**Which of the films with (100) faces comes closest to the wanted minimum direct gap**

Which of 9 films with (100) faces has a minimum direct gap of 1.101 eV, within 0.100 eV? The minimum direct gap is calculated with r2SCAN in the unnamed code, one candidate at a time.

The mean nearest-neighbour distance of each candidate is known from earlier calculations and is listed below.

```
candidate        crystal structure    film  mean nearest-neighbour distance (Å)
AlAgHg2S4(100)               I-42m  14.4 Å                               2.3374
Ga5Sb3As2(100)                Imm2   6.3 Å                               2.5267
YNbO4(100)                    P2_1  10.2 Å                               1.9884
Ga6Sb2AsP3(100)                 C2  18.4 Å                               2.4183
SrHfO3(100)                   Pnma   8.7 Å                               2.1054
Al4GaP5(100)                  Imm2   3.9 Å                               2.2804
SiO2(100)                   rutile  12.7 Å                               1.7370
Ta2O5(100)                    Cmmm   3.9 Å                               1.8760
InTlS2(100)                 I4/mcm  15.5 Å                               2.6954
```

Among films with (100) faces, a larger mean nearest-neighbour distance has mostly gone with a smaller minimum direct gap in earlier results. The choice of candidates follows this.

The first candidate is Al4GaP5(100). Its minimum direct gap comes out as 2.655 eV. The value lies above the target. Next comes Ga5Sb3As2(100), which has a larger mean nearest-neighbour distance, namely 2.5267 Å, and gives 0.616 eV. A linear estimate places the target at a mean nearest-neighbour distance of about 2.4681 Å. Among those not yet calculated, Ga6Sb2AsP3(100) comes closest with 2.4183 Å. It yields 0.996 eV. A straight line through the two most recent points reaches the target at a mean nearest-neighbour distance of roughly 2.3883 Å. The nearest candidate left is AlAgHg2S4(100), at 2.3374 Å, and its result is 1.427 eV. The search yields no result. By the rule of the search and the values obtained so far, the required mean nearest-neighbour distance is between 2.3374 Å and 2.4183 Å. The candidates not yet tried all fall outside this range. The closest value, 0.996 eV, belongs to Ga6Sb2AsP3(100).